Here I looked for the biaxial strain in the (11-20) plane that gives AuSn (NiAs type) a mean nearest-neighbour distance of 2.811 Å, allowing a deviation of 0.004 Å. All runs used PET-MAD-S 1.6 in UPET. Since the calculations can only be done at -4.5, -3, -1.5 and 0 %, the question really comes down to which of these settings gets closest.

Starting at -4.5 %, the value is 2.761 Å. The current result is too low, and stretching a crystal usually moves its atoms apart. Putting those two together, the next setting to try was -3 %. It gave 2.788 Å.

From the last two runs, a linear estimate gives about -1.7 %. Taking the nearest available setting, -1.5 %, the result is 2.814 Å. This is close enough to the target of 2.811 Å, and the search ends after three runs.